## Picking a crystal from crystals of three elements by its effective electron mass

Goal: find which of 11 crystals of three elements comes to an effective electron mass of 0.26 mₑ, within 0.03 mₑ. I ran PBEsol in VASP 6.6.1, one candidate after another.

Earlier calculations already give the minimum direct gap for all candidates. Here they are:

| candidate | minimum direct gap (eV) |
|---|---|
| Na6S5O (P31m) | 1.27 |
| Mg3CdO4 (P-4m2) | 1.70 |
| NaYSe2 (R-3m) | 2.67 |
| MgZrO3 (I4/mcm) | 2.00 |
| Ge5SnN8 (R-3m) | 1.32 |
| Na3Li2F5 (R-3m) | 6.81 |
| RbSbF6 (R-3) | 5.00 |
| Sc5InN6 (P2/m) | 0.42 |
| ScInO3 (R-3c) | 1.89 |
| ZrHf2O6 (P-3m1) | 3.67 |
| CsNbO3 (Amm2) | 4.17 |

I chose the next candidate using a trend from earlier results for crystals of three elements: where the minimum direct gap is larger, the effective electron mass is mostly larger as well. I started with CsNbO3, which gives 1.77 mₑ. To bring the value down I chose Sc5InN6, with a smaller minimum direct gap (0.42 eV). It gives 0.25 mₑ. That is close enough to 0.26 mₑ, so the search ends with this crystal.